Which of 10 crystals that contain magnesium has a mean nearest-neighbour distance of 2.51 Å, within 0.03 Å? We answer this by calculating candidates one by one with PET-MAD-S 1.6 in UPET. The following table gives the known mean atomic mass for every candidate.

```
candidate   structure  mean atomic mass (u)
MgTi2ZnO6          R3                  28.1
MgZn3O4          P3m1                  35.6
MgNb3           Pm-3n                  75.8
Y2MgGeS6        P-6m2                  46.7
MgZn2CdSe4         Pm                  72.9
MgCd3Se4         Amm2                  84.7
NaMgP          P4/nmm                  26.1
CsMg4AsN2      P4/mmm                  41.6
MgPbS2           P3m1                  73.9
Mg3ZnSeS3        Pmm2                  39.2
```

The choice is guided by a trend seen in earlier results for crystals that contain magnesium: a higher mean atomic mass mostly comes with a larger mean nearest-neighbour distance.

1. The first candidate is CsMg4AsN2, and its mean nearest-neighbour distance comes out as 2.40 Å.
2. Being below the target, this points to a higher mean atomic mass, so we try MgZn2CdSe4 at 72.9 u. It yields 2.50 Å.

This crystal is the one we were looking for, found after two runs.